Wanted is the pressure at which the density of YAl2Si2 (P-3m1) comes to 3.45 g/cm³, give or take 0.01 g/cm³. The answer comes from calculations with PBEsol in the unnamed code. Results can be obtained at 0, 2, 4, 6 and 8 GPa only.

A first calculation at 0 GPa yields 3.37 g/cm³. So far the value is too low. It is known that pressure raises the density. This points to 4 GPa as the next setting. The result is 3.52 g/cm³. The linear estimate from the last two runs is about 2.1 GPa. The next run uses the nearest available setting, 2 GPa, and gives 3.45 g/cm³. This matches the target of 3.45 g/cm³ within the tolerance. The search stops here.